Selection by density of states near the Fermi level within a set of films that contain niobium

This search covers 11 films that contain niobium. The target is a density of states near the Fermi level of 0.68 states/eV per atom, within 0.02 states/eV per atom. PBE calculations in the unnamed code are run for one candidate at a time. The mean nearest-neighbour distance of each candidate is known from earlier calculations. The values are listed below.

| candidate | crystal structure | film | mean nearest-neighbour distance (Å) |
|---|---|---|---|
| Ta2NbC3(10-10) | P-3m1 | 11.0 Å | 2.1250 |
| Nb3W4Mo11(100) | – | 8 Å, W at the surface | 2.5819 |
| NbFe6Ge6(10-11) | P6/mmm | 3.8 Å | 2.4071 |
| TiNb3O8(010) | Cmmm | 10.4 Å | 1.9585 |
| NbW2Mo4(001) | – | 10 Å, Nb at the surface | 2.6638 |
| Nb2AlC(10-10) | P6_3/mmc | 13.5 Å | 2.3241 |
| Sc2Nb2AgAu(010) | Cm | 4.5 Å | 2.8006 |
| NbMoN2(11-20) | P3m1 | 4.4 Å | 2.0716 |
| ScNbInC(10-10) | P6_3mc | 14.1 Å | 2.3987 |
| SrNb2PbO6(100) | I-42m | 11.5 Å | 2.0873 |
| TiTa3NbC5(100) | – | 9 Å, Ti at the surface | 2.1023 |

Earlier results indicate a rule for films that contain niobium. Those with a larger mean nearest-neighbour distance mostly show a higher density of states near the Fermi level. The search relies on this rule.

The calculation for Ta2NbC3(10-10) comes first. It yields 0.42 states/eV per atom. This is too low. A crystal with a larger mean nearest-neighbour distance is next: NbFe6Ge6(10-11), with 2.4071 Å. It gives 0.86 states/eV per atom. The target is estimated at a mean nearest-neighbour distance of about 2.2917 Å by a straight line through the last two points, and Nb2AlC(10-10), with 2.3241 Å, is the closest remaining choice. It gives 0.55 states/eV per atom. A straight line through the last two results puts the target at a mean nearest-neighbour distance of about 2.3589 Å. Of the crystals left, ScNbInC(10-10) comes nearest with 2.3987 Å, and it gives 0.59 states/eV per atom. The search does not find the wanted crystal. Its mean nearest-neighbour distance is expected between 2.3987 Å and 2.4071 Å, according to the results and the guiding rule. No untried candidate has a mean nearest-neighbour distance in that interval. The best result so far belongs to ScNbInC(10-10), with 0.59 states/eV per atom. This conclusion rests on four runs in total.